**Identifying, among crystals that contain oxygen, a crystal with the required volume per atom**

The question is which of 9 crystals that contain oxygen has a volume per atom of 12.073 Å³, to within 0.200 Å³. The volume per atom is calculated for one candidate at a time with VASP 6.6.1 at the r2SCAN level.

The table below gives the mean atomic mass of each candidate, which is known in advance.

```
candidate,structure,mean atomic mass (u)
CdAgHCO3,P-6m2,40.2
ZrHfGe2O8,Amm2,45.2
KClO3,Pnma,24.5
Al2O3,R-3c,20.4
TiPO4,Cmcm,23.8
WPbO4,I4_1/a,75.8
Li4CrFe3O8,P2/m,23.5
Mg2Zn3O5,Cm,32.5
AlCoNO,Pmc2_1,29.0
```

In earlier results for crystals that contain oxygen, the mean atomic masses and volumes per atom have mostly risen together, a higher mean atomic mass usually meaning a larger volume per atom. The selection follows this pattern. First in line is Mg2Zn3O5, with a calculated volume per atom of 11.829 Å³. As the result falls short of the target, the next candidate should have a higher mean atomic mass. CdAgHCO3, with 40.2 u, yields 12.141 Å³. This is the crystal that was looked for, and no further candidates need be examined.